# Selecting among crystals of space group P2 by Debye temperature

This search covers 11 crystals of space group P2. The target Debye temperature is 293.3 K, with a tolerance of 5.0 K. One candidate at a time is calculated with CHGNet 0.3.0, using the chgnet package. Earlier calculations give the mean nearest-neighbour distance of each candidate. The table lists them.

| candidate | mean nearest-neighbour distance (Å) |
|---|---|
| MgZnW2O8 | 1.92 |
| GaCuW2O8 | 1.92 |
| Hf2SiPbO8 | 1.92 |
| WSn3O8 | 2.02 |
| NbIn2SbO8 | 2.00 |
| MgCdW2O8 | 1.93 |
| ZrHfNbMoO8 | 2.04 |
| Hf2TiTaO8 | 2.01 |
| ZnCdW2O8 | 1.93 |
| Hf2WSiO8 | 1.92 |
| MgZnMo2O8 | 1.89 |

We use a rule from earlier results for crystals of space group P2. In these crystals, the Debye temperature mostly falls as the mean nearest-neighbour distance rises. So a larger mean nearest-neighbour distance points to a lower Debye temperature. We start with MgZnW2O8. The calculation gives 342.6 K. The value is too high. We therefore choose a crystal with a larger mean nearest-neighbour distance. That crystal is NbIn2SbO8, with 2.00 Å. It gives 380.0 K. Against the rule of thumb, NbIn2SbO8 moved the value away from the target. The mean nearest-neighbour distance is therefore not the only thing that matters. The search proceeds. Since the result is too high, the next candidate has a larger mean nearest-neighbour distance. It is ZrHfNbMoO8, whose mean nearest-neighbour distance is 2.04 Å. The calculation gives 282.1 K. The value is too low. We therefore choose a crystal with a smaller mean nearest-neighbour distance. That crystal is WSn3O8, with 2.02 Å. It gives 292.3 K. This is within the tolerance of the target. This crystal is the one we were looking for.